## Selection from crystals that contain magnesium by electronic permittivity

The aim is to find, among 13 crystals that contain magnesium, one with an electronic permittivity of 3.44, within 0.09. Candidates are calculated one by one with r2SCAN in the unnamed plane-wave code. The table lists the band gap of every candidate, taken from earlier calculations.

```
candidate     structure  band gap (eV)
MgZnSe2             R3m          2.241
MgGa2O4             R3m          3.309
MgAlGaO4             Cm          3.983
MgZnS2              R3m          3.012
Mg2AlGa3O8           Cm          3.633
CaMgC2O6            R-3          5.872
MgAl2O4             R3m          5.492
MgO           rock salt          5.684
MgZnO2              R3m          1.991
MgZn2O3            P3m1          1.700
MgF2             rutile          8.070
MgTe        zinc blende          3.106
MgC2             rutile          2.905
```

Among crystals that contain magnesium, a larger band gap mostly goes with a lower electronic permittivity, according to earlier results. The search uses this.

1. For MgTe, the first candidate, the electronic permittivity comes out as 4.96.
2. Since the value is above the target, a candidate with a larger band gap follows: CaMgC2O6, at 5.872 eV. Result: 2.66.
3. The straight line through the last two results reaches the target at a band gap of about 4.934 eV, and MgAl2O4 (5.492 eV) is closest among those left. It gives 2.95.
4. The result falls short of the target. Next is a crystal with a smaller band gap, MgAlGaO4 (3.983 eV), which gives 3.25.
5. To bring the value up, Mg2AlGa3O8 is taken next, with a smaller band gap of 3.633 eV. It gives 3.40.

This is the crystal that was looked for, after five runs.